Using SevenNet-l3i5 in SevenNet 0.13.0, we calculate the mean nearest-neighbour distance of CdO (rock salt) at several settings of the share of Cd replaced by Zn, looking for the one that gives 2.171 Å within 0.010 Å. Runs are available at 0, 25, 50, 75 and 100 % and at no other settings.

The first run, at 75 %, gives 2.239 Å. Since the value is too high and one run gives no direction, we probe at 50 %. This gives 2.296 Å. The last step took us further from the target, so we try 100 %, on the other side. It gives 2.169 Å. That is within the tolerance, and no further runs are needed.

The table below lists every run described above, in the order in which it was made.

```
share replaced (%)  mean nearest-neighbour distance (Å)
75                                                2.239
50                                                2.296
100                                               2.169
```